The density of Ba2TiPbO6 (Fm-3m) depends on the biaxial strain in the (001) plane. Using vdW-DF-C09 in SIESTA 5.4.2, we search for the setting that brings it to 7.196 g/cm³, within 0.020 g/cm³. The setup permits calculations at 0, +1, +2 and +3 %, and no other values can be chosen.

We begin at 0 % and obtain 7.305 g/cm³. It is known that stretching a crystal usually lowers its density. With the present value too high, the search therefore continues with +2 %, and the result is 7.097 g/cm³. From the last two runs, a linear estimate gives about +1.0 %. The next run is made at +1 %, the setting closest to it, with the result 7.200 g/cm³. This result lies within the tolerance of the target, and the search ends here.